# Locating the share of N replaced by O that sets the lattice parameter a of ZrNbN2 (Pmma)

We sought the share of N replaced by O at which the lattice parameter a of ZrNbN2 (Pmma) reaches 5.508 Å, within 0.004 Å, using PBEsol calculations in Quantum ESPRESSO. The calculations are limited to 0, 6.25, 12.5 and 25 %.

At 0 %, the first calculation gave 5.469 Å. At the end of the range, the first run fell short of the target. This leaves only settings on one side as candidates. We therefore turn to 12.5 %. It gives 5.509 Å. This lies within the tolerance of the target value. No further runs are needed.